We search 15 crystals that contain germanium for an effective hole mass of 4.388 mₑ, within 0.100 mₑ, and calculate the effective hole mass for one candidate at a time with r2SCAN in VASP. Each candidate's minimum direct gap is known from earlier calculations. The values are as follows.

| candidate | minimum direct gap (eV) |
|---|---|
| ZrHf2Ge2O10 (R3m) | 2.51 |
| Si9Ge (R3m) | 1.75 |
| Si2GeN4 (Imma) | 2.46 |
| MgCu2GeSe4 (I-4) | 0.52 |
| Al4GeO8 (C2/m) | 4.82 |
| Zr6TiGeO16 (C2) | 4.08 |
| HfGeSn2O8 (Pmmm) | 1.97 |
| SiGe2SnO8 (Imm2) | 2.60 |
| Zn2SiGeSb4 (Pc) | 0.43 |
| HfGeO4 (I-4m2) | 4.02 |
| CsGeBr2Cl (Cm) | 1.62 |
| Ge2PbTe2Se (Cm) | 0.80 |
| ZnAg2GeS4 (I-42m) | 1.00 |
| SiGe3O8 (C2/m) | 3.11 |
| CaGaGeH (P3m1) | 1.36 |

To choose the next candidate, I rely on earlier results for crystals that contain germanium: those with a larger minimum direct gap mostly have a larger effective hole mass.

For the first candidate, CsGeBr2Cl, we obtain 0.192 mₑ. This is below the target, so we pick a crystal with a larger minimum direct gap next: Al4GeO8, with a minimum direct gap of 4.82 eV. It gives 4.448 mₑ. The result falls within the tolerance, so this is the crystal the search is after.